Which of 8 crystals that contain selenium has a density of 6.145 g/cm³, within 0.100 g/cm³? We answer this by calculating the density of one candidate after another with rev-vdW-DF2 in Quantum ESPRESSO. The candidates and their known mean atomic mass are as follows.

<table>
<tr><th>candidate</th><th>structure</th><th>mean atomic mass (u)</th></tr>
<tr><td>WSeO</td><td>P-6m2</td><td>93</td></tr>
<tr><td>GaGe2SbSe5</td><td>P3m1</td><td>81</td></tr>
<tr><td>As4SeS</td><td>P-3m1</td><td>68</td></tr>
<tr><td>SnSe</td><td>Cmcm</td><td>99</td></tr>
<tr><td>Zr3TiSe8</td><td>P-3m1</td><td>79</td></tr>
<tr><td>Ti4Te3SeC2</td><td>Amm2</td><td>68</td></tr>
<tr><td>Pb2SeS</td><td>R-3m</td><td>131</td></tr>
<tr><td>Hf2Te2SeS</td><td>P3m1</td><td>121</td></tr>
</table>

Among crystals that contain selenium, a higher mean atomic mass mostly goes with a higher density, according to earlier results. The search uses this trend.

The calculation begins with Pb2SeS and yields 7.825 g/cm³.

Being above the target, the result calls for a lower mean atomic mass. The next candidate, SnSe at 99 u, gives 6.144 g/cm³.

The search is thus complete after two runs, with this crystal as the result.